The question is at which biaxial strain in the (0001) plane the mean nearest-neighbour distance of W2C (P-31m) reaches 2.1226 Å, within 0.0020 Å. This can be answered with calculations using PBE in GPAW. Runs can be set up at -1.5, 0, +1.5 and +3 %, but not at any setting other than these.

The first calculation is at -1.5 % and yields 2.0955 Å. Here it helps to recall that stretching a crystal usually moves its atoms apart. The value is currently too low, so the next run uses 0 % and gives 2.1078 Å.

From a straight line through the two most recent results, the target should be at about +1.8 %. The run at +1.5 %, as close as possible to that, gives 2.1216 Å. That falls within the tolerance around the target, which ends the search.